To find which of 10 crystals that contain magnesium reaches a density of 5.648 g/cm³ within 0.050 g/cm³, candidates are calculated in turn with rigid-ion Morse in LAMMPS 22 Jul 2025.

The mean atomic mass is already known for each candidate and is listed in the following table.

| candidate | structure | mean atomic mass (u) |
|---|---|---|
| MgSiO3 | R3c | 20 |
| MgSiO3 | Pnma | 20 |
| Mg2GeSnO6 | Pm | 34 |
| Mg4SiGe2SnO12 | P1 | 29 |
| MgSnO3 | Cm | 38 |
| MgNiO2 | P4/mmm | 29 |
| Mg4NiO5 | C2/m | 24 |
| MgZnAl4O8 | F-43m | 23 |
| MgZnO2 | Pna2_1 | 30 |
| Mg2ZrO4 | Imma | 29 |

Among crystals that contain magnesium, a higher mean atomic mass has mostly gone together with a higher density in earlier results, and the search uses this as a guide. The search starts with MgZnO2. Its calculated density is 4.263 g/cm³. The value is below the target. The next candidate therefore has a higher mean atomic mass: MgSnO3, at 38 u, gives 5.641 g/cm³. The result falls within the tolerance, so this crystal is the one sought, found after two runs.